We require the share of Ag replaced by Na that brings the band gap of Ag2GeS3 (Cmc2_1) to 0.835 eV (tolerance 0.090 eV). Runs were made with GPAW at the PBEsol level. All structures were first relaxed at the r2SCAN level. For this study, calculations are possible at 0, 25, 50, 75 and 100 % and at no other setting.

The first run, at 0 %, gives 0.434 eV.

Because the first setting was at the edge of the range and its value was too low, the remaining settings all lie in one direction. 25 % follows and returns 0.871 eV.

This is within tolerance of the target, so the search ends after two runs.

For exactly 0.835 eV, interpolation between the runs gives a setting of about 22.9 %.